### Searching among crystals of space group F-43m for a given volume per atom

The task is to find, among 11 crystals of space group F-43m, one whose volume per atom is 41.25 Å³ within 1.00 Å³. Candidates are calculated one by one with PBE, using VASP.

Each candidate's mean atomic mass is known beforehand and appears in the table below.

| candidate | mean atomic mass (u) |
|---|---|
| PdGeF4 | 42.51 |
| KLaZrNbO6 | 45.81 |
| Mg5ZrN2 | 30.10 |
| KSrAg4 | 93.03 |
| Sb5Se | 114.63 |
| LaF5 | 38.98 |
| Be2Se | 32.33 |
| LaPSe4 | 80.96 |
| HfMoTe5 | 130.35 |
| SiB5C | 13.45 |
| Sb2Se3 | 96.09 |

Among crystals of space group F-43m, a higher mean atomic mass has mostly gone together with a larger volume per atom in earlier results, and the search makes use of this. We begin with Be2Se, which gives 14.20 Å³. Since the value falls short of the target, the search moves to Sb5Se, whose mean atomic mass of 114.63 u is higher. Its result is 28.11 Å³. Below the target as it is, this result calls for a crystal with a higher mean atomic mass. The choice falls on HfMoTe5, with 130.35 u, which gives 41.72 Å³. With this result inside the tolerance, the search among the crystals stops here.